Exercise: adjusting the biaxial strain in the (100) plane to set the Fermi velocity of TiGa3 (I4/mmm)

Using VASP 6.6.1 with LAK, we search for the biaxial strain in the (100) plane at which the Fermi velocity of TiGa3 (I4/mmm) equals 6.32 ×10⁵ m/s within 0.02 ×10⁵ m/s. The crystal structures had been relaxed with PBEsol before these calculations were carried out. Calculations can only be run at the following settings: -0.8, 0, +0.8 and +1.6 %.

The first calculation is made at 0 % and gives 6.29 ×10⁵ m/s. Since the value is too low and one run cannot indicate the direction, we try +0.8 % next. This gives 6.37 ×10⁵ m/s. No available setting meets the target. The results for the neighbouring settings 0 % and +0.8 % bracket 6.32 ×10⁵ m/s, yet both lie outside the tolerance. The best we can do is 0 %, which gives 6.29 ×10⁵ m/s, and linear interpolation puts the target at roughly +0.30 %.